This search concerns Ba2HfTiO6 (Fm-3m): which biaxial strain in the (001) plane gives a density of 7.38 g/cm³, within 0.01 g/cm³? Each run is an r2SCAN calculation in the unnamed code. We can only run the calculations at -3, -2, -1 and 0 %.

We start at 0 % and get 7.29 g/cm³.

Our value is too low, and stretching a crystal usually lowers its density. The search therefore moves to -1 %, where we get 7.39 g/cm³. The result matches the target within the tolerance, so we stop here.